# Screening crystals that contain germanium for a target effective electron mass

Goal: an effective electron mass of 0.512 mₑ, within 0.010 mₑ, among 13 crystals that contain germanium. Method PBE, program VASP 6.6.1, one crystal per run. Before the runs, all structures had been relaxed with PBEsol.

Known values of minimum direct gap from previous calculations, per candidate:

| candidate | structure | minimum direct gap (eV) |
|---|---|---|
| GeSiC2 | P3m1 | 3.8 |
| Si2GeSnO8 | Imm2 | 2.6 |
| Si3GeO8 | Cmmm | 3.9 |
| HfGeO4 | I-4m2 | 3.3 |
| Si6GeSnO16 | C2 | 4.0 |
| SiGe5N8 | I-4 | 2.2 |
| SiGeO4 | P2 | 4.2 |
| MgZnGe2O6 | R3 | 3.1 |
| Na4GeO4 | P-1 | 3.1 |
| Si7Ge | R3m | 1.3 |
| Si3Ge3N8 | C2 | 3.1 |
| Hf3Ge3N8 | R3 | 1.4 |
| Si2Ge3SnN8 | Imm2 | 2.2 |

The choice of candidates relies on earlier results for crystals that contain germanium, in which a larger minimum direct gap has mostly come with a larger effective electron mass.

Began with Hf3Ge3N8, which gives 0.329 mₑ.

Below target, so larger minimum direct gap next: Si2GeSnO8, minimum direct gap 2.6 eV, gives 0.305 mₑ.

Away from the target with Si2GeSnO8, contrary to what minimum direct gap suggested. Continuing the search. To bring the result up, Si3GeO8 is calculated next, with a larger minimum direct gap of 3.9 eV. It gives 0.426 mₑ.

This is too low, so the next candidate has a larger minimum direct gap: SiGeO4, with 4.2 eV. It gives 0.503 mₑ.

That meets the target of 0.512 mₑ, so this crystal is the one looked for. Stopped after four runs.